Using PBEsol in VASP 6.6.1, runs at several settings of the biaxial strain in the (0001) plane are made until the strain normal to the plane of Zn8Se3S5 (P3m1) lies within 0.100 % of 0.628 %. The available settings are limited to -2, -1, +1 and +2 %.

At -2 %, the first run yields 1.293 %. So far the value is too high. The next setting, +1 %, is chosen on the side indicated by the fact that a crystal that is stretched in a plane usually gets thinner across it, and it gives -0.615 %. The last two runs, joined by a straight line, point to about -1.0 %. At -1 %, the nearest available setting, the result is 0.641 %. With this result inside the tolerance, the search is complete after three runs.